Screening films that contain magnesium by band gap

The aim is to find, among 17 films that contain magnesium, one with a band gap of 1.19 eV, give or take 0.10 eV. Candidates are calculated one by one with PBEsol in VASP.

Earlier calculations already give the mean nearest-neighbour distance of each candidate:

| candidate | crystal structure | film | mean nearest-neighbour distance (Å) |
|---|---|---|---|
| MgCd3Se2S2(010) | Cm | 6.3 Å | 2.4779 |
| Mg3Au(0001) | P6_3/mmc | 12.7 Å | 2.7377 |
| MgZn3CdSe5(11-20) | R3m | 4.1 Å | 2.4026 |
| Lu2MgGa(110) | Heusler | 10.0 Å | 3.0124 |
| Mg3ZnS4(11-20) | R-3m | 7.3 Å | 2.3880 |
| Mg6SiGe2(001) | Immm | 13.5 Å | 2.7206 |
| MgCdSe2(11-20) | R-3m | 3.9 Å | 2.5332 |
| Y3Mg3InTl2(10-10) | – | 13 Å, In at the surface | 2.9798 |
| Mg3Te2S(11-20) | P-3m1 | 8.0 Å | 2.6124 |
| KMgAs(11-20) | P6_3mc | 8.9 Å | 2.8022 |
| Mg9In6Sn5(0001) | – | 13 Å, In at the surface | 3.0704 |
| MgTe(11-20) | wurtzite | 16.0 Å | 2.7577 |
| MgZnCdO3(11-20) | P3m1 | 5.0 Å | 1.9317 |
| MgZnCd3Te5(11-20) | R3m | 6.8 Å | 2.7133 |
| BaMgSi(100) | P4/nmm | 6.9 Å | 2.9061 |
| Mg2Au3(0001) | P-3m1 | 16.8 Å | 2.7039 |
| MgZnCd2S4(010) | Cm | 4.0 Å | 2.3308 |

For films that contain magnesium, earlier data suggest the mean nearest-neighbour distance and the band gap mostly move in opposite directions: a larger mean nearest-neighbour distance usually means a smaller band gap. This steers the search.

1. We start with Y3Mg3InTl2(10-10). Its band gap comes out at 0.00 eV.
2. Since the value falls short, we turn to Mg3Te2S(11-20), with a smaller mean nearest-neighbour distance of 2.6124 Å. The result is 1.16 eV.

This crystal fits the target, and the search ends here.